The question in this part is which of 13 crystals that contain boron has a heat capacity at 300 K of 17.7 J/(K·mol of atoms), within 0.3 J/(K·mol of atoms), where the heat capacity at 300 K is calculated for one candidate at a time with PET-OMAD-S in UPET.

The table below lists the known mean atomic mass of all the candidates.

```
candidate  structure  mean atomic mass (u)
ScHfB4          Pmmm                    44
InBPN           P3m1                    43
LuYCo6B4      P6/mmm                    55
CuBTe2         I-42d                    82
Ga3BP4         P-43m                    43
ReB2        P6_3/mmc                    69
ScB3N4         P-43m                    17
NbB2          P6/mmm                    38
ScRh3B         Pm-3m                    73
LuCo3B2       P6/mmm                    62
ZrTi2B6         R-3m                    28
ScB2C2        P4/mbm                    18
ZrTa2B6         R-3m                    58
```

Previous results for crystals that contain boron reveal a tendency for a higher mean atomic mass to accompany a higher heat capacity at 300 K, and the candidates were chosen with this in mind.

The first calculation was done for ScRh3B, and the result is 21.7 J/(K·mol of atoms).

Because the last result is too high, InBPN was taken next, as its mean atomic mass of 43 u is lower, and the calculation gives 17.8 J/(K·mol of atoms).

This value is sufficiently close to the target, so this crystal is the one the search was aiming for.